Screening of films that contain tin for a given surface energy

This section searches 9 films that contain tin for a surface energy of 0.29 J/m² ± 0.04 J/m². Calculations use SevenNet-l3i5 in SevenNet, one candidate at a time. Table: mean nearest-neighbour distance per candidate, from earlier calculations.

| candidate | crystal structure | film | mean nearest-neighbour distance (Å) |
|---|---|---|---|
| SnPbTe2(110) | P4/mmm | 6.4 Å | 3.002 |
| LiAuSn(11-20) | P6_3/mmc | 4.7 Å | 2.721 |
| Mg2SnS3(010) | Immm | 11.0 Å | 2.587 |
| TiFe2Sn(110) | Heusler | 6.3 Å | 2.509 |
| VSnO4(100) | Cmmm | 13.0 Å | 1.937 |
| Sr2TiSnO6(100) | P4/mbm | 11.3 Å | 2.051 |
| Mn3Sn(0001) | P6_3/mmc | 6.5 Å | 2.719 |
| MgSnBi2(11-20) | R3m | 4.8 Å | 2.893 |
| SnSiO4(010) | Cmmm | 12.9 Å | 1.862 |

Earlier results for films that contain tin show that those with a larger mean nearest-neighbour distance mostly have a lower surface energy. This guides the choice of candidates. Candidate 1: SnPbTe2(110), result 0.11 J/m². Since the value is below the target, LiAuSn(11-20) is chosen for its smaller mean nearest-neighbour distance (2.721 Å). Result: 0.42 J/m². Linear estimate from the last two results: mean nearest-neighbour distance ≈ 2.839 Å. Nearest remaining candidate: MgSnBi2(11-20) (2.893 Å), result 0.26 J/m². Search complete: this crystal meets 0.29 J/m².